This search uses r2SCAN in GPAW 26.7.0 to find the strain along [1-100] under uniaxial stress at which InSe (R3m) reaches a minimum direct gap of 1.08 eV within 0.01 eV. Keep in mind that a different method, HSE06+D3, was used to relax the crystal structures before these calculations were done. The available settings are -3, -2, -1 and 0 %. Any answer therefore has to be one of these values.

At -2 %, the starting point, the calculation yields 1.02 eV.
The value is below the target. With only one point we cannot yet say in which direction to move, so we try -1 % next and get 0.96 eV.
A linear estimate from the last two runs puts the target at roughly -3.0 %. The nearest setting available is -3 %, and the run there yields 1.08 eV.
This meets the target within the tolerance, and the search stops here. All together, three runs were made.